## The strain along [0001] under uniaxial stress at which CaTiMoO6 (P312) reaches a target minimum direct gap

This section looks at the minimum direct gap of CaTiMoO6 (P312). We look for the strain along [0001] under uniaxial stress where it equals 2.82 eV, within 0.01 eV. All runs use AM05 in Quantum ESPRESSO 7.5. The crystal structures were relaxed with r2SCAN before these calculations. Only the following settings are possible for the runs: -2, -1, 0, +1 and +2 %.

We begin with a run at 0 %. It gives 2.84 eV. This is above the target. We cannot yet tell which way to move. A second run at +1 % gives 2.85 eV. The last two runs give a linear estimate of about -2.0 %. The nearest available setting is -2 %. It gives 2.76 eV. The results at -2 % and 0 % are on either side of the target. We try -1 %, which lies between them. This gives 2.82 eV. So the target of 2.82 eV is met within the tolerance. It took four runs.

Here are all the runs, from first to last.

```
strain (%)  minimum direct gap (eV)
0                              2.84
1                              2.85
-2                             2.76
-1                             2.82
```